Finding the share of Si replaced by Ge at which W2MoSi6 (C222) reaches a given density

Exercise: at which share of Si replaced by Ge does the density of W2MoSi6 (C222) reach 10.16 g/cm³, within 0.10 g/cm³? We answer this with LDA calculations in VASP. Consider only 0, 16.7, 50, 83.3 and 100 %, since runs at any other setting are not possible here.

The run at 100 % returns 11.32 g/cm³. The first value is too high, and it was obtained at an end of the range. Only one direction is left. Setting 83.3 % gives 10.94 g/cm³. Drawing a straight line through the last two results puts the target near 49 %. The closest setting available is 50 %. It gives 10.17 g/cm³. This meets the target of 10.16 g/cm³ within the tolerance. The search ends after three runs.